# A target effective hole mass among crystals of space group R3m

Calculations with PBEsol in VASP 6.6.1 search 15 crystals of space group R3m for an effective hole mass of 1.114 mₑ, within 0.050 mₑ. One candidate is calculated at a time.

Earlier calculations provide the band gap of all candidates. They are collected in the table below.

```
candidate,band gap (eV)
Na2Cd3Se3S,0.961
CaAsCN,1.111
Ga8As5P3,0.764
Al3In2SbAs4,0.285
HfGeO3,3.531
AgCNO,1.698
MgScGaO4,3.223
Si3GeSn2N8,1.452
Ga7AsP6,1.219
NbAu3Te3Se,0.823
Al8Sb4AsP3,0.336
ZnHgS2,0.354
NbCu3Te3Se,0.824
CsGeBr3,0.443
NbAg3Te3Se,0.946
```

Among crystals of space group R3m, a larger band gap mostly goes with a larger effective hole mass, according to earlier results. The search made use of this. NbAg3Te3Se is calculated first. Its effective hole mass comes out as 0.404 mₑ. The value is too low. The search moves to a larger band gap. AgCNO, with 1.698 eV, gives 1.197 mₑ. A straight line through the last two results puts the target at a band gap of about 1.619 eV. Of the remaining candidates, Si3GeSn2N8 comes nearest, with 1.452 eV. It gives 1.116 mₑ. This is the crystal that was looked for. No further crystals were checked.